Here, 12 crystals that contain zinc are candidates, and the task is to find one whose band gap is 1.397 eV, within 0.090 eV. Band gap is calculated for each in turn with TPSS in VASP 6.6.1. Relaxation of the structures had been done with r2SCAN in advance. Known values of mean atomic mass for all candidates are as follows.

```
candidate,mean atomic mass (u)
MgZn5Se3S3 (P3m1),57.0
ZnCd5Se3S3 (P3m1),80.0
CsZn4P3 (P4/mmm),60.9
Mg2ZnNiF8 (P-1),27.1
Mg2ZnCoF8 (P-1),27.1
K4ZnP2 (C222_1),40.5
Cu2ZnSnS4 (Ama2),54.9
ZnCu2PbS4 (Ama2),66.0
Mg2Zn2SiSnO8 (C2/m),32.4
MgZnGeSb2 (P-6m2),81.2
Zn3Se2S (Immm),64.4
HfZnGa2N4 (I-42m),54.9
```

Among crystals that contain zinc, a higher mean atomic mass has mostly gone with a smaller band gap in earlier results. The search uses this as a guide.

First, CsZn4P3 is calculated, giving 0.194 eV. Since the result is too low, K4ZnP2 is chosen for its lower mean atomic mass (40.5 u). It gives 1.364 eV. This is within the tolerance of the target, so this crystal is the one sought.